**Finding the biaxial strain in the (111) plane that gives Cs2AgSbCl6 (Fm-3m) a chosen maximum zone-centre phonon frequency without LO shift**

Using PBEsol in VASP, we look for the biaxial strain in the (111) plane that gives Cs2AgSbCl6 (Fm-3m) a maximum zone-centre phonon frequency without LO shift of 255 cm⁻¹, within 1 cm⁻¹. Calculations are available only at the following settings: 0, +1.2, +2.4 and +3.6 %.

A first calculation at +2.4 % yields 261 cm⁻¹.

This is too high, and a single run does not tell us in which direction to move, so a second run is made at +1.2 %. It gives 264 cm⁻¹.

The result moved away from the target, so the next run lies on the opposite side, at +3.6 %. It gives 255 cm⁻¹.

That is within the tolerance, and the search stops here.